This search covers 9 crystals that contain selenium, and the aim is a Debye temperature of 196.06 K within 3.00 K. Candidates are calculated one by one with PET-OMat-S in UPET 0.3.1.

Known in advance, the mean atomic mass of the candidates is shown below.

| candidate | mean atomic mass (u) |
|---|---|
| Mg5HgTe4Se2 (P3m1) | 82.54 |
| Li6SeC (P-6m2) | 16.58 |
| Zn2HgTe2Se (I-4m2) | 110.92 |
| Hg6Te3Se2S (P3m1) | 148.03 |
| CaY2Te2Se2 (P2/m) | 90.15 |
| Ag4TeSe2S3 (C2/m) | 81.32 |
| Cd2Hg3Te4Se (Cm) | 141.60 |
| Ge3TeSeS (P3m1) | 76.09 |
| Ga2HgSe4 (I-4) | 93.70 |

In earlier results for crystals that contain selenium, the Debye temperature is mostly lower where the mean atomic mass is higher. This is used to choose the next candidate.

1. For Cd2Hg3Te4Se, the first candidate, the Debye temperature comes out as 146.26 K.
2. Since the result is below the target, the next candidate has a lower mean atomic mass. The choice is Zn2HgTe2Se (110.92 u), which gives 191.64 K.
3. According to a straight line through the last two points, a mean atomic mass of about 107.93 u should meet the target. The closest remaining choice, Ga2HgSe4 at 93.70 u, gives 197.33 K.

That value lies close enough to 196.06 K, and this crystal ends the search after three runs.